Strain along [110] under uniaxial stress needed for a chosen band gap in NaLaTi2O6 (P4/mmm)

For NaLaTi2O6 (P4/mmm), we look for the strain along [110] under uniaxial stress that brings the band gap to 1.947 eV, to within 0.001 eV, using PBEsol calculations in VASP 6.6.1. Runs can be done only at -1.6, -0.8, 0, +0.8 and +1.6 %, and at no other settings.

At 0 %, the first result is 1.935 eV. This is too low, and the right direction is not yet known. At -0.8 %, the second run gives 1.943 eV. That moved in the right direction, though not far enough. Going on to -1.6 % gives 1.949 eV. Between -1.6 % and -0.8 %, two adjacent settings, the result passes 1.947 eV, yet neither one lands within tolerance. The nearest is -1.6 %, giving 1.949 eV. A linear estimate places the crossing near -1.33 %.

All of the runs above appear in the following table, in order of execution.

| strain (%) | band gap (eV) |
|---|---|
| 0 | 1.935 |
| -0.8 | 1.943 |
| -1.6 | 1.949 |